Setting the biaxial strain in the (001) plane to reach a wanted strain normal to the plane for ZrTiPb2O6 (Pmm2)

In this exercise we ask at which biaxial strain in the (001) plane the strain normal to the plane of ZrTiPb2O6 (Pmm2) reaches 1.8 %, within 0.2 %. We answer it with PBEsol calculations in the unnamed code. Only the settings -1, -0.5, +0.5 and +1 % are open to us, so we work with these.

As a starting point we take +0.5 %, which gives -0.8 %. So far the result is too low. Here it helps that a crystal that is stretched in a plane usually gets thinner across it. Following that, we move to -1 %, which gives 1.9 %. That is close enough to the target of 1.8 %, and we can stop. An interpolation between the runs shows that exactly 1.8 % would come at about -0.944 %.